Screening crystals that contain silicon by minimum direct gap

The task is to find, among 9 crystals that contain silicon, one with a minimum direct gap of 3.3 eV within 0.1 eV. Candidates are calculated one after another using RPBE in GPAW. The geometries come from an earlier relaxation with LDA. The table below lists the mean atomic mass of each candidate, which is already known.

| candidate | structure | mean atomic mass (u) |
|---|---|---|
| SiGeO4 | P-6m2 | 27.45 |
| YNbSiGeO8 | I-4m2 | 34.21 |
| SnSiO4 | P-6m2 | 35.13 |
| SnSiO4 | C2 | 35.13 |
| Si2GeO6 | C2 | 24.98 |
| SiC | R-3m | 20.05 |
| Si2N2O | Cmc2_1 | 20.04 |
| Si2CO6 | C2 | 18.24 |
| Si11Sn | R3 | 35.64 |

For crystals that contain silicon, previous calculations suggest that as the mean atomic mass rises, the minimum direct gap tends to fall. We choose the next candidate on that basis.

First, Si2N2O is calculated, giving a minimum direct gap of 5.3 eV.

The value lies above the target, and the next choice is therefore SiGeO4, with a higher mean atomic mass of 27.45 u. Its result is 4.5 eV.

Too high. A higher mean atomic mass should help, so YNbSiGeO8 is next, with a mean atomic mass of 34.21 u. It gives 3.3 eV.

That is within the tolerance, so the search ends here after three runs.